I looked for the share of Hf replaced by Ge at which the mean nearest-neighbour distance of Hf3N2O3 (Cmcm) reaches 1.9814 Å, within 0.0090 Å, by calculating it with PBEsol in the unnamed code. Only 0, 33.3, 50, 83.3 and 100 % can be used as settings.

The first run, at 50 %, gives 1.9530 Å. Because the result is too low and a single point gives no direction, the next run was at 0 %. It yields 2.0826 Å. Drawing a straight line through the two most recent results puts the target at roughly 39 %. The nearest setting I can use is 33.3 %. It gives 1.9786 Å. This falls within the tolerance, which ends the search after three runs.

Below, each run mentioned in the text appears in the order in which I performed it.

\begin{tabular}{lr}
\hline
share replaced (\%) & mean nearest-neighbour distance (Å) \\
\hline
50 & 1.9530 \\
0 & 2.0826 \\
33.3 & 1.9786 \\
\hline
\end{tabular}